Using UPET with PET-OMat-S, we look for the biaxial strain in the (001) plane at which the volume per atom of GaIn2S3 (Immm) comes to 21.625 Å³, to within 0.040 Å³. At settings other than -1.5, -0.75, 0, +0.75 and +1.5 %, no runs can be done.

A first calculation at 0 % returns 22.006 Å³. The value so far is too high. Since stretching a crystal usually gives it more volume, the next run moves to -0.75 %, which gives 21.814 Å³.

By a linear estimate, the target lies at about -1.49 %. Running at the nearest setting, -1.5 %, yields 21.601 Å³. The target of 21.625 Å³ is met within the tolerance, and the search is complete after three runs.